Finding the pressure that gives MgCd2S3 (P6_3mc) a chosen mean nearest-neighbour distance

For MgCd2S3 (P6_3mc), we look for the pressure that gives a mean nearest-neighbour distance of 2.477 Å, to within 0.003 Å. Each run is an r2SCAN calculation in VASP. The choice is restricted to 0, 1.5, 3, 4.5 and 6 GPa, since these are the only settings at which a run can be made.

The search opens with a run at 3 GPa, which gives 2.460 Å. So far the value is too low. Physics gives a clear hint here: pressure usually brings the atoms closer together. Following that hint, we move to 0 GPa and obtain 2.497 Å. By a straight-line estimate from the two latest runs, we need about 1.6 GPa. The closest setting is 1.5 GPa, which gives 2.477 Å. That is close enough to the target of 2.477 Å, so we stop.